Using PBEsol in VASP, we search for the biaxial strain in the (010) plane that gives YSc3InN5 (Cm) a density of 5.648 g/cm³, within 0.006 g/cm³. The choice is limited to -1.5, -1, -0.5 and 0 %, because runs were possible only at these settings.

We start at 0 %, which gives 5.605 g/cm³.

Up to this point the value was too low. It is known that stretching a crystal usually lowers its density, so the search moved to -0.5 % and obtained 5.646 g/cm³. This is within the tolerance, so the search ended after two runs.